On the strain along [100] under uniaxial stress required for a given volume per atom of Ti2N2O (Cmc2_1)

The question considered here is which strain along [100] under uniaxial stress gives Ti2N2O (Cmc2_1) a volume per atom of 16.555 Å³, to within 0.006 Å³. It is answered with PBE calculations carried out in Quantum ESPRESSO. The set of settings at which calculations were possible is limited to -4.5, -3, -1.5 and 0 %.

The starting point is 0 %, for which the calculation returns 16.634 Å³.

The search has so far produced a value that is too high. As stretching a crystal usually gives it more volume, the next run is made at -3 %, which returns 16.555 Å³. This lies within the tolerance around the target of 16.555 Å³, and the search ends after two runs.